The pressure giving a mean nearest-neighbour distance of 2.634 Å ± 0.002 Å for TiTa5Ru6 (P2/m) is sought. Runs are made with r2SCAN in VASP. Only the settings 0, 3, 6 and 12 GPa are available for calculation.

A first run at 0 GPa gives 2.643 Å.

Result so far: too high. It is known that pressure usually brings the atoms closer together. Accordingly, 3 GPa was run next and gave 2.633 Å.

This meets the target of 2.634 Å within the tolerance. No further runs were made.

For exactly 2.634 Å, interpolation between runs gives about 2.70 GPa.